The search looks for the biaxial strain in the (11-20) plane that brings the volume per atom of Ba3SrTa2O9 (P-3m1) to 15.423 Å³ within 0.040 Å³, using AM05 calculations in SIESTA. Each run must use one of the following settings: -2, -1, 0, +1 and +2 %.

At 0 %, the first calculation gives 15.545 Å³. The value is too high, and stretching a crystal usually gives it more volume. The next setting is therefore -1 %, with a result of 15.338 Å³. Neither of the neighbouring settings -1 % and 0 % gives a result within the tolerance, although 15.423 Å³ lies between their results. The nearer result is that of -1 %, 15.338 Å³. The target would be reached at about -0.6 % on a straight line between them.